For Ga3InSb4 (Amm2), we search for the share of Sb replaced by As that gives a volume per atom of 31.407 Å³, within 0.300 Å³, using PBE as implemented in Quantum ESPRESSO. We compute this quantity only at 0, 25, 50, 75 and 100 %.

At 75 %, the calculation yields 26.833 Å³. This lies below the target, and one point cannot show how the value changes, so a second run follows at 100 %. It gives 25.234 Å³. A linear estimate from the last two runs puts the target near 3 %, so we run at 0 %, the closest available setting, and obtain 31.517 Å³. This run satisfies the tolerance and completes the search.

The following table collects every run in the order we carried it out.

```
share replaced (%)  volume per atom (Å³)
75                                26.833
100                               25.234
0                                 31.517
```